We seek, among 10 crystals that contain germanium, one whose longitudinal speed of sound is 4.348 km/s within 0.200 km/s, calculating the longitudinal speed of sound of one candidate at a time with SevenNet-0 in SevenNet 0.13.0.

Mean nearest-neighbour distance of the candidates, from earlier calculations:

| candidate | structure | mean nearest-neighbour distance (Å) |
|---|---|---|
| HfGeO4 | Cmmm | 1.951 |
| Si3Ge2SnN8 | C2 | 1.782 |
| Ga2GeS | I-42d | 2.457 |
| Ni3IrSi3Ge | Pm | 2.350 |
| HfSiGeSnO8 | Imm2 | 1.878 |
| HfSi3Ge2N8 | C2 | 1.777 |
| Co3IrSi3Ge | Pm | 2.332 |
| Si3Ge3N8 | R3 | 1.774 |
| HfSi2GeO8 | P-1 | 1.825 |
| Li2Al2Si3GeO12 | P1 | 1.713 |

Earlier results for crystals that contain germanium show that those with a larger mean nearest-neighbour distance mostly have a lower longitudinal speed of sound. This guides the choice among the candidates.

For HfSi3Ge2N8, the first candidate, the longitudinal speed of sound is 6.889 km/s. The result exceeds the target. Next: Co3IrSi3Ge, whose mean nearest-neighbour distance is larger (2.332 Å). Result: 5.634 km/s. Too high, so a crystal with a larger mean nearest-neighbour distance is next: Ga2GeS, with mean nearest-neighbour distance 2.457 Å. It gives 3.454 km/s. The linear estimate for the mean nearest-neighbour distance is about 2.406 Å, and of the remaining candidates Ni3IrSi3Ge comes nearest, with 2.350 Å. It gives 5.081 km/s. The search stops here with no crystal found for the target of 4.348 km/s. By the rule of the search and the results so far, the mean nearest-neighbour distance must lie between 2.350 Å and 2.457 Å, but every untried candidate lies outside this range. The closest result was that of Ni3IrSi3Ge, 5.081 km/s. Total: four runs.